The aim is to find the pressure that brings the band gap of Ga3AlN4 (Pm) to 2.5 eV, to within 0.1 eV. Calculations use PBEsol+D3 in GPAW. The structures had been relaxed beforehand with PBEsol. We can run at 0, 5, 10, 15 and 20 GPa only.

At 20 GPa, the first result is 3.1 eV. Since the opening run used a limiting setting and its value was too high, only one side is left to try. Running 10 GPa next gives 2.8 eV.

Drawing a straight line through the last two points puts the target near 0.0 GPa. We run the closest available setting, 0 GPa, and get 2.5 eV. This lies within the tolerance of the target, so the search ends after three runs.